Using GPAW 26.7.0 and GLLB-SC, we sought the strain along [010] under uniaxial stress at which the minimum direct gap of Ba2YTaF12 (C222) comes to 8.200 eV, with a tolerance of 0.006 eV. All crystal structures had been relaxed with PBEsol before these calculations. The calculations are limited to -2, -1, 0, +1 and +2 %.

First result: 8.300 eV, at 0 %. The value is too high. With only one point, the direction is unclear, so we try +1 %, which gives 8.261 eV.

A linear estimate from the last two runs puts the target at about +2.6 %, so we run the closest setting, +2 %, and get 8.204 eV. That matches 8.200 eV within tolerance, so the search stops here, after three runs.